Target: a longitudinal speed of sound of 6.5 km/s (tolerance 0.1 km/s) among 9 crystals that contain selenium. I run PET-MAD-S 1.6 in UPET on one candidate after another.

For all candidates the mean atomic mass is known beforehand, as listed here:

```
candidate       structure  mean atomic mass (u)
HgSe          zinc blende                   140
Mg3Hg3Te4Se2         P3m1                   112
Ge2SeS             P4/mmm                    64
V2SeS                Imm2                    53
Cd5TeSe2S2           I4mm                    91
Cs3KSe6                Cm                    91
Zn6TeSe3S2           P3m1                    68
Zn2AlAgSe4          I-42m                    73
HgSnTeSe           P4/mmm                   131
```

Among crystals that contain selenium, a higher mean atomic mass has mostly gone with a lower longitudinal speed of sound in earlier results, so I let the mean atomic mass guide my choice. First candidate: Mg3Hg3Te4Se2. Its longitudinal speed of sound comes out as 3.2 km/s. Too low, so next a crystal with a lower mean atomic mass: Ge2SeS, at 64 u. It gives 4.6 km/s. That is below the target. I move to a lower mean atomic mass and take V2SeS (53 u), which gives 6.4 km/s. That is the one. I stop here.